The task is to find, among 10 crystals of space group P-3m1 that contain bismuth, one with a bulk modulus of 119.26 GPa to within 5.00 GPa. I run PBEsol in the unnamed plane-wave code for one candidate after another.

Earlier calculations provide the mean nearest-neighbour distance for all candidates, as follows.

```
candidate	mean nearest-neighbour distance (Å)
AgPtBi2	2.82
BaSrLi2Bi2	3.07
Ba2Ag2BiAs	3.00
Ni2SnBi	2.57
CaMg2Bi2	2.99
InBi2N3	2.45
BaCaLi2Bi2	3.03
Bi2Se3	2.89
EuIn2Bi2	3.15
LaAl2BiO6	1.96
```

The choice follows what earlier results show for crystals of space group P-3m1 that contain bismuth, namely that the bulk modulus tends to fall as the mean nearest-neighbour distance rises. The search begins with BaCaLi2Bi2. Its bulk modulus is 32.64 GPa. The result is below the target. Next is InBi2N3, with a smaller mean nearest-neighbour distance of 2.45 Å, which gives 146.56 GPa. A straight line through the last two results puts the target at a mean nearest-neighbour distance of about 2.59 Å. Of the candidates left, Ni2SnBi comes nearest, with 2.57 Å, and it gives 116.63 GPa. This is the crystal I was looking for, so the search ends here.